The longitudinal speed of sound of crystals of space group P4/mmm: a targeted search

Calculations with PBEsol in the unnamed code are used to identify which of 16 crystals of space group P4/mmm has a longitudinal speed of sound of 7.265 km/s, within 0.100 km/s. The candidates are treated one at a time.

Earlier calculations provide the volume per atom for each candidate, as given in the following table.

| candidate | volume per atom (Å³) |
|---|---|
| TaAl2Ru3 | 14.0 |
| Sn3PbSe2S2 | 25.5 |
| Ca2Cr2O5 | 11.4 |
| Al4Ni3Ag | 12.7 |
| Ti3Cu2Mo | 14.5 |
| HfTiC2 | 11.1 |
| NbMo2 | 16.0 |
| Y2Sc2O | 20.8 |
| Al3Co2Ag | 12.8 |
| NaLaHf2O6 | 13.5 |
| MnAl2Ir | 12.9 |
| MgTiPt2 | 15.2 |
| Y2ZnPt | 21.2 |
| Mn4Co3Ni | 11.3 |
| In2CoNi | 14.8 |
| GeSnPb2Se4 | 26.4 |

Within crystals of space group P4/mmm, earlier results show a lower longitudinal speed of sound mostly accompanying a larger volume per atom, which guides the selection. A first calculation for Ca2Cr2O5 yields 7.011 km/s. With the value too low, HfTiC2 is chosen next for its smaller volume per atom of 11.1 Å³. Its result is 7.317 km/s. This crystal is therefore the one sought, and the search ends.